At what pressure is the lattice parameter a of KScRu2O6 (P4/mmm) equal to 3.8776 Å, within 0.0040 Å? PBEsol calculations in Quantum ESPRESSO give the answer. The search is limited to 0, 3, 6 and 12 GPa, as runs at other settings are not possible.

The first run, at 0 GPa, gives 3.9021 Å. The current value is too high. It is known that pressure usually shortens the lattice parameters. This points to 6 GPa, and the run there gives 3.8590 Å. A straight line through the two latest runs points to about 3.4 GPa. The run at 3 GPa, closest to it, gives 3.8799 Å. Close enough to the target. Search finished after three runs.